## SiGeO4 (Cmmm): minimum optical phonon frequency as controlled by strain along [001] under uniaxial stress

The aim is to find the strain along [001] under uniaxial stress at which SiGeO4 (Cmmm) has a minimum optical phonon frequency of 139.57 cm⁻¹ (tolerance 8.00 cm⁻¹). Calculations were run with rigid-ion Morse in LAMMPS. The available settings are limited to -2, -1, 0, +1 and +2 %.

The first run, at +2 %, gives 117.36 cm⁻¹. An undershoot at the very first run, which used the outermost setting, leaves a single direction open. Moving one step in that direction, to 0 %, gives 189.15 cm⁻¹. The last two runs, joined by a straight line, point to about +1.4 %. Taking the nearest available setting, +1 %, gives 157.33 cm⁻¹. The search closes with no setting found. +1 % gives the closest result, 157.33 cm⁻¹, and is one of the two neighbouring settings +1 % and +2 % whose results bracket 139.57 cm⁻¹. Joining those results with a straight line gives about +1.4 % for the target.